For La4TeSO4 (Cmmm) we set out to find the biaxial strain in the (100) plane at which its band gap reaches 3.241 eV, within 0.004 eV, by calculation with HSE06 in the unnamed code. The structures used here were relaxed beforehand with r2SCAN. Only the settings -0.8, 0, +0.8 and +1.6 % were available for runs, and no values between them have been computed.

The first run, at 0 %, gave 3.270 eV. The result lay too high. To learn which way to move, we ran a second calculation at +1.6 %, giving 3.196 eV.

A linear estimate from the latest two points places the target at roughly +0.63 %, and the run at the nearest setting, +0.8 %, returned 3.243 eV. This lies within the tolerance, so the search ended here after three runs.